# Looking for the right ionisation energy among films with (11-20) faces

Among 8 films with (11-20) faces, the aim is one with an ionisation energy of 4.45 eV, give or take 0.04 eV. The ionisation energy is calculated with LDA in PySCF for one candidate after another. Before these calculations, the crystal structures had been relaxed with r2SCAN. For every candidate, the band gap is known from previous calculations:

```
candidate         crystal structure    film  band gap (eV)
Cd2TeSe(11-20)                 P3m1   8.9 Å           1.41
Ba2TlPCl2(11-20)              P-6m2   4.4 Å           0.40
PdTeSe(11-20)                  P3m1   3.9 Å           0.55
InBiTe2(11-20)                 R-3m   9.0 Å           0.25
In4CdSb4S(11-20)                R3m   6.8 Å           0.48
KBiS2(11-20)                   R-3m  10.2 Å           1.04
KInS2(11-20)                   R-3m   3.9 Å           2.48
GeTe(11-20)                     R3m   4.2 Å           0.62
```

Guided by earlier results for films with (11-20) faces, the search relies on the finding that those with a larger band gap mostly show a higher ionisation energy.

A calculation for Cd2TeSe(11-20) opens the search and yields 5.76 eV. Above the target, then. Next in line is InBiTe2(11-20), chosen for its smaller band gap of 0.25 eV, and it gives 4.42 eV. That matches the target of 4.45 eV, so this crystal is the one sought.